**Search among crystals of four elements for a set effective electron mass**

Goal: among 13 crystals of four elements, find one with an effective electron mass of 0.168 mₑ (tolerance 0.020 mₑ). Each candidate is calculated separately in VASP 6.6.1 at the mBJ level. Before these calculations, all structures had been relaxed using PBEsol.

Earlier calculations give the minimum direct gap of each candidate:

| candidate | minimum direct gap (eV) |
|---|---|
| ScGa2InO6 (R3) | 4.9 |
| AlGaIn2P4 (R3m) | 1.8 |
| ZrSnPb2O6 (P4/mmm) | 3.5 |
| NaTlH2O2 (Pm) | 3.3 |
| Mg3AlGaO6 (R3m) | 5.2 |
| K2Ag2TeSe (P4mm) | 2.0 |
| ScInBi2O6 (R-3) | 3.9 |
| Mg4Zn4Se3S5 (R3m) | 3.3 |
| Mg3Zn3W2N8 (Pm) | 3.9 |
| Al2Ga2Bi2S9 (Pbam) | 2.0 |
| Al5GaSb4P2 (Cm) | 1.1 |
| SrZr3Pb2O9 (Amm2) | 4.4 |
| Zn2HgTeSe2 (P3m1) | 1.1 |

Earlier results for crystals of four elements show that those with a larger minimum direct gap mostly have a larger effective electron mass. This guides the choice.

Run 1 is ZrSnPb2O6. Result: 0.328 mₑ.

The result is above target. Next comes NaTlH2O2, whose minimum direct gap is smaller at 3.3 eV, and it gives 0.746 mₑ.

For NaTlH2O2 the value went the wrong way. The minimum direct gap alone does not decide the outcome. Since the value is too high, a crystal with a smaller minimum direct gap is chosen next. This is AlGaIn2P4, with 1.8 eV, and it gives 0.178 mₑ.

This crystal fits the target, and the search ends after three runs.